The task here is to find the biaxial strain in the (0001) plane at which ZnInNiBi (P3m1) has a volume per atom of 19.657 Å³, allowing 0.020 Å³ either way. The calculations use LDA in CP2K. The settings at which I am able to carry out runs are 0, +0.5, +1 and +1.5 %.

My first run is at 0 %. The result is 19.273 Å³. My result is too low at this point. Since stretching a crystal usually gives it more volume, the next setting should be +0.5 %. It gives 19.392 Å³.

The linear estimate from the last two runs puts the target at about +1.61 %. The nearest setting I can use is +1.5 %, and there I get 19.644 Å³. That is close enough to the target of 19.657 Å³, and I stop after three runs.